Screening crystals of three elements for a target volume per atom

Among 10 crystals of three elements, the search looks for one with a volume per atom of 22.194 Å³, within 0.600 Å³. Each candidate is calculated separately with r2SCAN in VASP.

Already known for every candidate is the mean atomic mass, listed here:

| candidate | structure | mean atomic mass (u) |
|---|---|---|
| BiSbS3 | R3m | 85.4 |
| AlGaO3 | cubic perovskite | 28.9 |
| TiNbSe4 | Pmn2_1 | 76.1 |
| Cs3BiCl6 | Fm-3m | 82.0 |
| ZnPbSe2 | R-3m | 107.6 |
| Ti2Al3Co | P4mm | 39.3 |
| CdGeO3 | R-3c | 46.6 |
| Mg7ZnO8 | P2/m | 22.7 |
| AlInO3 | Imma | 38.0 |
| NbVO4 | P2_1 | 34.6 |

In crystals of three elements, the volume per atom is mostly larger when the mean atomic mass is higher, as earlier results show. The search uses this trend to pick candidates.

For NbVO4, the first candidate, the result is 11.078 Å³.

To raise the result, the search moves to a higher mean atomic mass, choosing TiNbSe4 (76.1 u). Its result is 22.232 Å³.

The result is close enough to the target, and the search stops at this crystal.